At what biaxial strain in the (001) plane does the density of K2PtBr4 (P4/mmm) come to 4.14 g/cm³, to within 0.01 g/cm³? I looked for it with PBEsol, run in CP2K. The settings available to me are -2, -1, 0, +1 and +2 %, and nothing in between.

I started at 0 %. That gives 4.19 g/cm³. Right now the value is too high. Since stretching a crystal usually lowers its density, I moved to +1 %. The value there is 4.14 g/cm³. That is close enough to the target of 4.14 g/cm³, and I stopped there.